Among 11 crystals of space group Fm-3m, we look for one with a longitudinal speed of sound of 5.796 km/s within 0.200 km/s. PBEsol calculations in the unnamed code handle one candidate after the other.

From earlier calculations, the volume per atom of every candidate is known:

| candidate | volume per atom (Å³) |
|---|---|
| TiRh7 | 13.6 |
| K2SeBr6 | 30.8 |
| BaSrGe2O6 | 11.5 |
| Ca6BiSbN2 | 22.4 |
| Ni7Pd | 11.0 |
| Ba2HfTaO6 | 13.9 |
| Sr2HfPbO6 | 14.4 |
| BaSrHf2O6 | 14.1 |
| Ba2FeBiO6 | 14.0 |
| Cs2SeBr6 | 33.8 |
| Rb2SeBr6 | 31.9 |

This trend holds for crystals of space group Fm-3m in earlier results: as the volume per atom gets larger, the longitudinal speed of sound mostly gets lower. It guides which candidate comes next.

We start with BaSrGe2O6, whose longitudinal speed of sound comes out as 7.042 km/s.

The result exceeds the target. We pick Sr2HfPbO6, with a larger volume per atom of 14.4 Å³, and obtain 5.674 km/s.

This is the crystal the search looks for, so the search stops.